Finding the right strain along [11-20] under uniaxial stress for a target density of Zn2CdS3 (P3m1)

At what strain along [11-20] under uniaxial stress is the density of Zn2CdS3 (P3m1) equal to 4.242 g/cm³, within 0.005 g/cm³? We settle this with PBE calculations in Quantum ESPRESSO. Keep in mind that the runs are limited to -3, -1.5, 0, +1.5 and +3 %.

Starting at 0 %, we obtain 4.265 g/cm³. The current value is too high. From physics, stretching a crystal usually lowers its density, so the search moves on to +3 %. The result is 4.217 g/cm³. The last two runs, joined by a straight line, point to roughly +1.4 %. We take +1.5 %, the nearest option, which gives 4.240 g/cm³. This is within the tolerance, and no further runs are needed.